**Progress on screening crystals that contain fluorine by volume per atom**

We have 10 crystals that contain fluorine and want one whose volume per atom is 21.702 Å³, give or take 0.300 Å³. The volume per atom is calculated with LDA in GPAW, one candidate at a time. Below is the mean atomic mass for every candidate, known before the search starts.

```
candidate,structure,mean atomic mass (u)
CsSnF3,cubic perovskite,61.7
TiClF3,cubic perovskite,28.1
CsPbBr2F,P4/mmm,103.8
MoF6,Im-3m,30.0
RbGaF4,I-4m2,38.5
NbTeF2,P4/mmm,64.6
Cs2RbBiF6,Fm-3m,67.4
AlPbS2F,P4/mmm,63.5
NaF,P6_3/mmc,21.0
LuF3,P-3m1,58.0
```

Previous calculations on crystals that contain fluorine show a pattern: where the mean atomic mass is higher, the volume per atom is mostly larger as well. This steers our choice. The first candidate is TiClF3, and it gives 11.868 Å³. The value is too low, so we went for NbTeF2, which has a higher mean atomic mass of 64.6 u. It gives 21.120 Å³. From the last two points, a straight line suggests a mean atomic mass of about 66.9 u. We picked Cs2RbBiF6, the closest remaining candidate at 67.4 u, and got 21.787 Å³. So this is the crystal we were looking for, and the search ends after three runs.